**On the biaxial strain in the (10-10) plane required for a given mean nearest-neighbour distance in Li4NCl (R-3m)**

The question addressed here is what biaxial strain in the (10-10) plane gives Li4NCl (R-3m) a mean nearest-neighbour distance of 2.068 Å, allowing a deviation of 0.001 Å. It is answered by calculations with WC in GPAW. Only the following settings can be computed: -1.5, 0, +1.5 and +3 %.

The search begins at +1.5 %, where the result is 2.091 Å.

The result up to this point is too high. Given that stretching a crystal usually moves its atoms apart, the setting −1.5 % is taken next, and it gives 2.068 Å. The result is within the tolerance, so no further runs are needed. The search required two runs in total.